The question is which of 11 crystals of four elements has a volume per atom of 14.0 Å³, within 0.3 Å³. I calculate the volume per atom with LDA in Quantum ESPRESSO 7.5, one candidate at a time.

For each candidate, the mean atomic mass is already known. The table gives it.

```
candidate           mean atomic mass (u)
GaIn2AsN2 (P3m1)                      67
Ti2Ni2SiGe (R3m)                      52
ZrPbSeO2 (P4/mmm)                     82
MnPd3B2C2 (P-6m2)                     52
MgGaInO4 (R3m)                        39
HfMoCN (P3m1)                         75
WMoSeS3 (P3m1)                        76
BaZr2PbO6 (P4/mmm)                    62
PdPtTe2Se2 (P2/m)                    119
HfTiSn2O6 (Fm-3m)                     56
HfNb2CN2 (I4/mmm)                     67
```

Among crystals of four elements, a higher mean atomic mass mostly goes with a larger volume per atom, according to earlier results. That guides which candidate I try. PdPtTe2Se2 goes first, at 21.5 Å³. That is too high, so I take a crystal with a lower mean atomic mass next: WMoSeS3, whose mean atomic mass is 76 u. It gives 17.6 Å³. The value is too high. Next is HfTiSn2O6, with a lower mean atomic mass of 56 u, and it gives 12.5 Å³. A straight line through the last two results puts the target at a mean atomic mass of about 62 u. Of the crystals left, BaZr2PbO6 comes nearest (62 u), and it gives 14.1 Å³. This lies within the tolerance, so the search ends with this crystal after four runs.